### ZnAl4Ag2Pd (Amm2): locating a target volume per atom as a function of biaxial strain in the (010) plane

The biaxial strain in the (010) plane at which the volume per atom of ZnAl4Ag2Pd (Amm2) reaches 15.86 Å³, within 0.01 Å³, is determined from PET-MAD-S 1.6 calculations performed with UPET 0.3.1. Only the settings -1.6, -0.8, 0, +0.8 and +1.6 % were accessible to the calculations.

The search is started at 0 %, where 15.98 Å³ is obtained. Because stretching a crystal usually gives it more volume and the current value was too high, −1.6 % was chosen for the next run, giving 15.86 Å³. This result is within the tolerance, so the search was concluded.